**Finding a target formation energy among crystals of space group C222**

The question was which of 11 crystals of space group C222 comes to a formation energy of -1.076 eV/atom, within 0.050 eV/atom. I calculated the formation energy one candidate at a time with PBE in VASP 6.6.1. For each candidate, the mean nearest-neighbour distance is known from earlier calculations. Here they are:

<table>
<tr><th>candidate</th><th>mean nearest-neighbour distance (Å)</th></tr>
<tr><td>AuBi8Sb</td><td>3.08</td></tr>
<tr><td>MgZn4CdSe2S4</td><td>2.42</td></tr>
<tr><td>In3AsP2</td><td>2.60</td></tr>
<tr><td>Ge2CO6</td><td>1.55</td></tr>
<tr><td>In2SbP</td><td>2.81</td></tr>
<tr><td>Si2CO6</td><td>1.49</td></tr>
<tr><td>TiTa2Si6</td><td>2.57</td></tr>
<tr><td>Sn2CO6</td><td>1.64</td></tr>
<tr><td>TaNb3Si8</td><td>2.56</td></tr>
<tr><td>Hf2CoNi3Si4</td><td>2.38</td></tr>
<tr><td>Ti8SeC2S</td><td>2.17</td></tr>
</table>

Since earlier results for crystals of space group C222 show that a larger mean nearest-neighbour distance mostly comes with a higher formation energy, I let this guide the choice.

To begin with I took TaNb3Si8, which gave -0.511 eV/atom.

That is too high, so next I took a crystal with a smaller mean nearest-neighbour distance: Ti8SeC2S, whose mean nearest-neighbour distance is 2.17 Å. It gave -0.497 eV/atom.

The rule of thumb failed for Ti8SeC2S, whose result lay further from the target, so the mean nearest-neighbour distance alone does not settle it. The search continued from that point. Being too high, the result pointed to a crystal with a smaller mean nearest-neighbour distance. That was Sn2CO6, at 1.64 Å, with a result of -1.064 eV/atom.

This is therefore the crystal the search was meant to find, reached after three runs.